The question is at which biaxial strain in the (0001) plane the mean nearest-neighbour distance of TaMoS4 (P-6m2) reaches 2.449 Å, within 0.001 Å. This can be answered with calculations using rev-vdW-DF2 in VASP. Only the following settings can be run: -0.75, 0, +0.75 and +1.5 %.

I started at 0 %, which gives 2.443 Å. Here it helps to recall that stretching a crystal usually moves its atoms apart. The value is currently too low, so the next run uses +0.75 % and gives 2.449 Å. That is within tolerance of the target, so the search stops here.